# Finding the biaxial strain in the (001) plane that gives HBr (Cmc2_1) its desired strain normal to the plane

At which biaxial strain in the (001) plane does the strain normal to the plane of HBr (Cmc2_1) reach 1.52 %, within 0.20 %? Calculations with r2SCAN+D3(BJ) in VASP are used to answer this question. Within this study, a crystal can be computed at -2.4, -1.2, +1.2 and +2.4 % only.

A first calculation at +2.4 % yields -1.70 %.

It is well established that a crystal that is stretched in a plane usually gets thinner across it. As the current result was too low, the setting +1.2 % was the sensible next choice, and it returned -0.86 %.

A linear estimate from the two most recent results points to roughly -2.2 %. The closest setting that can be used is -2.4 %, and it yields 1.59 %.

With this result inside the tolerance, the search is complete after three runs.